### Target band gap: a search over crystals of three elements

We searched 11 crystals of three elements for a band gap of 1.52 eV within 0.09 eV, calculating one candidate at a time with PBE+SOC in SIESTA. Relaxation of the structures was done earlier with LDA. The mean atomic mass is already known for all candidates:

| candidate | mean atomic mass (u) |
|---|---|
| ZrSnO4 (Cmmm) | 45.66 |
| PbTiO3 (P4mm) | 60.61 |
| SrTiO3 (P4mm) | 36.70 |
| In2Cu3Ag3 (Pmm2) | 92.99 |
| BaTiO3 (P4mm) | 46.64 |
| Zn3GeTe (Pmmm) | 79.27 |
| Cu3Ag3Sn2 (Pmm2) | 93.96 |
| Cu3Ag3Pb2 (Pmm2) | 116.08 |
| Zn3TeC (Pmmm) | 67.15 |
| CaTiO3 (P4mm) | 27.19 |
| HfSnO4 (Cmmm) | 60.20 |

The choice is guided by earlier results for crystals of three elements: where the mean atomic mass is higher, the band gap is mostly smaller.

For SrTiO3, the first candidate, the result is 1.88 eV.

Above the target, hence ZrSnO4 next, whose mean atomic mass of 45.66 u is higher. Result: 2.15 eV.

ZrSnO4 took the value further from the target despite its mean atomic mass, so the rule of thumb has limits here. We continue. Since the value is too high, we pick PbTiO3 with its higher mean atomic mass (60.61 u) and obtain 1.58 eV.

The search ends with PbTiO3: 1.58 eV, after three runs.